### Matching a set minimum direct gap within a group of films with (100) faces

We search 12 films with (100) faces for a minimum direct gap of 2.157 eV, within 0.080 eV. Each candidate needs its own calculation. These use r2SCAN+rVV10 in the unnamed code. We start from known values. The table shows the mean nearest-neighbour distance of each candidate, taken from earlier calculations.

| candidate | crystal structure | film | mean nearest-neighbour distance (Å) |
|---|---|---|---|
| ZrTi3O8(100) | Cmmm | 9.9 Å | 1.894 |
| BeO(100) | P4_2/mnm | 11.5 Å | 1.578 |
| HfTiO4(100) | C2/m | 10.3 Å | 1.936 |
| Al4GaP5(100) | Imm2 | 7.8 Å | 2.328 |
| Ga3As2P(100) | I-4m2 | 4.0 Å | 2.336 |
| Cu2GeTeS2(100) | Imm2 | 7.8 Å | 2.276 |
| InAgS2(100) | Pna2_1 | 10.5 Å | 2.436 |
| Bi2SO2(100) | Pnnm | 3.8 Å | 2.240 |
| Ca2SnO4(100) | Pbam | 14.3 Å | 2.127 |
| Pb7SeS6(100) | C2/m | 8.6 Å | 2.724 |
| BiVO4(100) | P4/nbm | 8.4 Å | 1.827 |
| Mg2AlAgS4(100) | I-42m | 5.7 Å | 2.272 |

We know something about films with (100) faces from earlier results. When their mean nearest-neighbour distance rises, their minimum direct gap mostly falls. So a candidate with a larger mean nearest-neighbour distance likely has a smaller minimum direct gap.

We start with Ga3As2P(100). The result is 1.854 eV. The result is below the target. The next candidate should have a smaller mean nearest-neighbour distance. We take Mg2AlAgS4(100), whose mean nearest-neighbour distance is 2.272 Å. It gives 2.095 eV. The value agrees with 2.157 eV within the tolerance. So this crystal is the one we wanted.